I looked for the strain along [110] under uniaxial stress at which CdCu2SiTe4 (I-42m) has a minimum direct gap of 0.351 eV, allowing 0.006 eV either way, using PBEsol in GPAW. Runs are possible only at the following settings: 0, +0.8, +1.6 and +2.4 %.

At 0 %, the first calculation gave 0.391 eV. With the extreme setting of the first run giving too high a result, every remaining candidate lay on a single side of it. Of these, +1.6 % was tried next, and the calculation returned 0.315 eV. A linear estimate based on the last two runs gives about +0.84 %, so I took the nearest available setting, +0.8 %. It gave 0.355 eV. As this is within the tolerance, no further runs were needed. The search took three runs in total.